### Finding the biaxial strain in its plane that gives VS2 (single layer) a desired minimum optical phonon frequency

Here the question is at which biaxial strain in its plane the minimum optical phonon frequency of VS2 (single layer) comes to 201.92 cm⁻¹ (within 0.90 cm⁻¹). Calculations with r2SCAN in the unnamed plane-wave code provide the answer. Runs are available at 0, +1, +2 and +3 % and at no other settings.

A first run at 0 % returns 206.66 cm⁻¹.

Because the first run was already at a limit of the range and came out too high, the remaining choices all fall on one side. +1 % was next in line and produced 201.38 cm⁻¹.

This is within the tolerance of the target value, so the search ends here after two runs.